Search for the share of Pb replaced by Sn that gives PbSe (rock salt) a target density

The question is at which share of Pb replaced by Sn the density of PbSe (rock salt) reaches 6.0 g/cm³, within 0.1 g/cm³. Calculations with r2SCAN in VASP answer it. Only the settings 0, 25, 50, 75 and 100 % are available for runs.

A first run at 75 % gives 6.6 g/cm³. The value is too high. A single run cannot show the direction. So a second run is made at 25 %, giving 7.6 g/cm³.

The last step went the wrong way. The next run is at 100 %, on the other side. It gives 6.0 g/cm³. The tolerance is met. The search concludes with three runs in total.

The following table gives every run described so far. The rows follow the order in which the runs were made.

```
share replaced (%)	density (g/cm³)
75	6.6
25	7.6
100	6.0
```